For In2AsP (I-42d), I searched for the thickness of a film with (110) faces that gives a mean nearest-neighbour distance of 2.5619 Å within 0.0020 Å, using r2SCAN in the unnamed code. There are no runs outside 4.3, 8.6, 12.9 and 17.2 Å, so intermediate settings cannot be checked.

I began at 4.3 Å and got 2.5220 Å. Result of the first run is too low, and it was taken at the outermost setting. The search therefore continues on the only side left, with 12.9 Å, giving 2.5629 Å. This meets the target within the tolerance. Total: two runs.